Calculations with r2SCAN in the unnamed code were run for Sr3HfTi2O9 (P4/mmm) to find the pressure giving a volume per atom of 12.133 Å³, within 0.050 Å³. Calculations were possible only at 0, 4, 8, 12 and 16 GPa, so the search was restricted to these settings.

The search began with a run at 0 GPa and a result of 12.653 Å³. Because pressure lowers the volume per atom, a value that was too high pointed towards 8 GPa. The run at 8 GPa gave 12.152 Å³. This was within the tolerance, and the search ended there.